Using PBE in Quantum ESPRESSO, we calculate the ionisation energy of 15 films with (110) faces that contain oxygen one after the other until one of them comes within 0.20 eV of 3.97 eV. The table below gives the band gap for each candidate, taken from earlier calculations.

```
candidate        crystal structure                    film  band gap (eV)
Lu2Si2O7(110)                 C2/m                  10.6 Å          4.222
Ga2O3(110)                    C2/m                   6.0 Å          2.284
Ca4ZnO5(110)                  I4/m                  21.1 Å          2.274
Si5S8O2(110)                     –  10 Å, O at the surface          3.079
Mg2SO(110)                  P4/mmm                  19.4 Å          3.063
Li2O(110)             antifluorite                  11.5 Å          3.412
Na2HgO2(110)                I4/mmm                   4.9 Å          2.041
CaO(110)                 rock salt                   6.8 Å          2.225
Na6HgPb2O6(110)                  –  7 Å, Pb at the surface          1.378
Al2O3(110)                    C2/m                   8.6 Å          3.206
LiBO2(110)                   I-42d                   7.4 Å          5.440
MgCO3(110)                    Pnma                   7.0 Å          3.792
AgBiO2(110)                 Pmc2_1                   7.0 Å          1.212
Cs2HgO2(110)                I4/mmm                  12.8 Å          2.111
ZrSiO4(110)               I4_1/amd                   9.4 Å          4.194
```

In films with (110) faces that contain oxygen, as earlier results show, the ionisation energy is mostly higher when the band gap is larger. This served as our guide in the search.

1. The search begins with Na2HgO2(110). Its ionisation energy is 4.73 eV.
2. To bring the value down, we take Na6HgPb2O6(110), which has a smaller band gap (1.378 eV). This gives 4.36 eV.
3. Since the value is too high, the next choice is AgBiO2(110), with a smaller band gap of 1.212 eV. Its result is 3.96 eV.

This is within the tolerance of the target value, so this crystal is the one we wanted and no further candidates need to be checked.